## Setting the Fermi velocity of NiCuPdSn (F-43m) by varying the pressure

Calculations with PBE in GPAW are used to find a pressure for NiCuPdSn (F-43m). At that setting, the Fermi velocity should equal 6.981 ×10⁵ m/s within 0.030 ×10⁵ m/s. The choice of setting is limited. A run can be made at 0, 2.5, 5 and 7.5 GPa only.

The search starts at 0 GPa, which gives 6.776 ×10⁵ m/s.

The value from the first run is too low. That run used the outermost setting, so nothing lies further in that direction. We therefore turn to 5 GPa, and obtain 7.041 ×10⁵ m/s.

The target is enclosed by the runs at 0 GPa and 5 GPa. We therefore try 2.5 GPa, between them, and obtain 6.914 ×10⁵ m/s.

The target of 6.981 ×10⁵ m/s falls between the results of 2.5 GPa and 5 GPa, which are adjacent settings. Both miss the tolerance. We therefore report 5 GPa as the closest, with 7.041 ×10⁵ m/s. A linear estimate gives about 3.8 GPa for the target.